The Young's modulus of crystals that contain carbon: looking for a match

The task is to find, among 11 crystals that contain carbon, a crystal with a Young's modulus of 294.1 GPa give or take 10.0 GPa. We work through the candidates one by one, using r2SCAN in the unnamed code.

The table below gives the formation energy for each candidate, taken from earlier calculations.

| candidate | structure | formation energy (eV/atom) |
|---|---|---|
| TiNbAlC | P-6m2 | -0.756 |
| Ge5C3 | P-43m | 0.571 |
| Zr3CN2 | I4/mmm | -1.692 |
| TaNbC | P-3m1 | -0.673 |
| Ti2VCN2 | I4/mmm | -1.487 |
| Ta4GeC3 | P-43m | 0.007 |
| TaCrC2 | P4/mmm | -0.362 |
| HfTiC2 | P4/nmm | -1.039 |
| TiNb2CN2 | P-6m2 | -1.065 |
| TiMoC | I4_1md | -0.474 |
| YAg2B2C | I4/mmm | -0.135 |

Earlier results show that, for crystals that contain carbon, the Young's modulus is mostly lower where the formation energy is higher. This is the rule we use to pick candidates.

The search opens with TiMoC, whose calculated Young's modulus is 197.5 GPa. That is too low, so next we take a crystal with a lower formation energy: TiNb2CN2, whose formation energy is -1.065 eV/atom. It gives 403.8 GPa. Drawing a straight line through the last two results, we expect the target near a formation energy of -0.751 eV/atom. The closest remaining candidate is TiNbAlC, at -0.756 eV/atom, which gives 297.7 GPa. So this crystal is the one we were searching for, and we can stop here.